We search 11 crystals that contain calcium for one whose band gap equals 2.19 eV within 0.10 eV. Each candidate in turn gets a calculation with r2SCAN in the unnamed plane-wave code. PBE provides the relaxed crystal structures that these calculations start from. For every candidate, we already know the mean atomic mass, listed here:

\begin{tabular}{lr}
\hline
candidate & mean atomic mass (u) \\
\hline
CaMnF4 (I4/mcm) & 28.50 \\
Ca3Hg2 (P4/mbm) & 104.28 \\
CaLaAg4Ge4 (C2/m) & 90.10 \\
CaMnO2 (I4\_1/amd) & 31.75 \\
BaCaCd4Sb4 (P2/m) & 111.41 \\
CaMg2HgS4 (R3m) & 52.19 \\
Ca3TiAs2C (P-6m2) & 47.14 \\
CaMnS2 (I4\_1/amd) & 39.78 \\
BaCaTiO4 (I4mm) & 41.32 \\
Ca2BiBr (P-6m2) & 92.26 \\
Ca3Zn2O5 (R-3m) & 33.10 \\
\hline
\end{tabular}

To choose among the candidates, the search uses what earlier results show for crystals that contain calcium, namely that a higher mean atomic mass mostly comes with a smaller band gap. For Ca3TiAs2C, the first candidate, the calculated band gap is 0.00 eV. The value falls short, so the search moves to a lower mean atomic mass. CaMnF4, at 28.50 u, returns 3.25 eV. A straight line through the last two results puts the target at a mean atomic mass of about 34.58 u. Among the crystals left, Ca3Zn2O5 comes nearest with 33.10 u, and it gives 3.36 eV. Ca3Zn2O5 does not follow the rule of thumb: its result lies further from the target, so more than the mean atomic mass matters. Since the value is too high, we choose BaCaTiO4, with a higher mean atomic mass of 41.32 u. The calculation gives 2.16 eV. This crystal is therefore the one the search looks for.